Which of 13 crystals that contain oxygen has a maximum zone-centre phonon frequency without LO shift of 647.5 cm⁻¹, within 20.0 cm⁻¹? The maximum zone-centre phonon frequency without LO shift is calculated with MACE-MPA-0 in MACE, one candidate at a time. The bulk modulus of each candidate is known from earlier calculations and is listed below.

| candidate | structure | bulk modulus (GPa) |
|---|---|---|
| Y3Sc2In3O12 | R3 | 147.9 |
| LiAgBi2O6 | R3 | 86.2 |
| Ba4PbO5 | I4/m | 69.1 |
| Mg6SO5 | P2/m | 121.0 |
| MgTiB2O6 | R-3 | 148.4 |
| Lu4NbAlO10 | Cc | 88.9 |
| CaLu2CrO6 | R-3 | 114.9 |
| Sr2ZrTiO6 | P4/mmm | 160.6 |
| ZrHfSiSnO8 | Pmmm | 208.1 |
| MgCu4O5 | I-4 | 104.2 |
| KBaZrNbO6 | F-43m | 155.0 |
| La4S5O | Cm | 59.2 |
| Co4NiPdGe2O8 | C2/m | 153.8 |

Among crystals that contain oxygen, earlier results show a common trend: the higher the bulk modulus, the higher the maximum zone-centre phonon frequency without LO shift, in most cases. This trend directs the search.

The search begins with MgTiB2O6, and the result is 1170.6 cm⁻¹. The result is above the target. The next candidate should have a lower bulk modulus, and La4S5O (bulk modulus 59.2 GPa) gives 424.1 cm⁻¹. A straight line through the last two results puts the target at a bulk modulus of about 85.9 GPa. Of the remaining candidates, LiAgBi2O6 comes nearest (86.2 GPa) and gives 476.4 cm⁻¹. Since the value falls short of the target, we turn to a crystal with a higher bulk modulus, Mg6SO5 (121.0 GPa). Its result is 559.1 cm⁻¹. The result is below the target. The next candidate should have a higher bulk modulus, and Y3Sc2In3O12 (bulk modulus 147.9 GPa) gives 619.3 cm⁻¹. After five runs, the search stops. The guiding rule, applied to the results so far, calls for a bulk modulus between 147.9 GPa and 148.4 GPa, and no candidate that remains untried has a bulk modulus in that interval. The nearest value was found for Y3Sc2In3O12: 619.3 cm⁻¹.